# Setting pressure so that NaAlSi (P4/nmm) has the wanted density

The aim is to find the pressure at which NaAlSi (P4/nmm) has a density of 2.36 g/cm³, to within 0.01 g/cm³. The runs use r2SCAN+rVV10 in VASP 6.6.1. Only the settings 0, 2, 4 and 6 GPa are available, so the search is limited to these values.

First setting: 0 GPa. Result: 2.13 g/cm³.

The value so far is too low. Since pressure raises the density, we move to 4 GPa, which gives 2.29 g/cm³.

A linear estimate based on the last two runs gives 5.7 GPa. Next is 6 GPa, the closest available setting, with a result of 2.36 g/cm³.

The result matches the target within the tolerance, so we stop here.